My goal was a density of 5.90 g/cm³ for Ge4SnTe4S (R3m), within 0.01 g/cm³, by adjusting the biaxial strain in the (11-20) plane. I did the calculations in VASP at the rev-vdW-DF2 level. The settings available to me are -1.5, -0.75, 0, +0.75 and +1.5 %, and nothing in between.

Starting at 0 %, I got a value of 5.84 g/cm³. The last result was too low, and since stretching a crystal usually lowers its density, −1.5 % was the sensible next setting. That run gave 5.97 g/cm³.

Following a straight line through the last two results, I expected the target near −0.69 %. So I tried −0.75 %, the nearest setting, and got 5.90 g/cm³. That falls within the tolerance, so I did not need further runs. It took three runs in all.

The table below collects the runs described above, in the order in which I made them.

```
strain (%),density (g/cm³)
0,5.84
-1.5,5.97
-0.75,5.90
```